**On the share of Hf replaced by Zr required for a given lattice parameter a of HfB2 (P6/mmm)**

The question is at which share of Hf replaced by Zr the lattice parameter a of HfB2 (P6/mmm) reaches 3.136 Å, within 0.001 Å. I approached it with PBEsol calculations in VASP 6.6.1. The available settings are limited to 0, 33.3, 66.7 and 100 %, so the answer has to be taken from among these.

At 100 %, the calculation gives 3.155 Å.
An extreme setting was used first, and the value it produced is too high. The remaining options are all on one side, so the next run is at 66.7 %, with the result 3.146 Å.
A straight line through the last two runs reaches the target at about 30 %. The nearest available setting is 33.3 %, which gave 3.136 Å.
With the result inside the tolerance, the search stops at this point.